### Finding the pressure at which La2O3 (P-3m1) reaches a given lattice parameter a

We want to find the pressure that brings the lattice parameter a of La2O3 (P-3m1) to 3.8704 Å, with a tolerance of 0.0030 Å, using PET-MAD-S 1.6 calculations in UPET 0.3.1. In this exercise the calculations can be carried out only at the settings 0, 2.5, 5, 7.5 and 10 GPa, so the answer must be chosen from among these values.

A first calculation at 0 GPa yields 3.8982 Å.

So far the value is too high. Since pressure usually shortens the lattice parameters, the next setting should lie on the side that corrects this, and we therefore try 5 GPa, which gives 3.8707 Å.

The result is within the tolerance of the target, so we stop here, having made two runs.